Which crystal has a density of states near the Fermi level of 0.54 states/eV per atom, within 0.01 states/eV per atom? There are 11 crystals that contain antimony to choose from. We calculate the density of states near the Fermi level for one at a time, with PBE in CP2K 2026.2. The crystal structures were relaxed beforehand with rev-vdW-DF2. The mean atomic mass is known in advance for each crystal. Here are the values.

```
candidate  structure  mean atomic mass (u)
MoSbS3          P3m1                 62.78
GeSb2Te4        R-3m                118.08
Sr2NbSbO6       Pmm2                 48.59
GaBSb2         P-6m2                 81.01
VSbS3           P3m1                 53.78
CoRhSb2O6       P4mm                 50.14
WSbBr          P-6m2                128.50
Al2SbCl        P-6m2                 52.79
InBSbP           R3m                 69.59
WSbS3           P3m1                 80.36
CrSbS3          P3m1                 53.99
```

For crystals that contain antimony, earlier results link the two properties: a higher mean atomic mass mostly comes with a higher density of states near the Fermi level. This tells us which candidate to try.

The first candidate is CoRhSb2O6. Its density of states near the Fermi level comes out as 0.46 states/eV per atom. We are too low. A crystal with a higher mean atomic mass should help. MoSbS3 has 62.78 u and gives 0.50 states/eV per atom. A straight line through the last two results puts the target at a mean atomic mass of about 75.42 u. Of the crystals left, WSbS3 comes nearest, with 80.36 u. It gives 0.54 states/eV per atom. So this is the crystal we wanted. The search took three runs.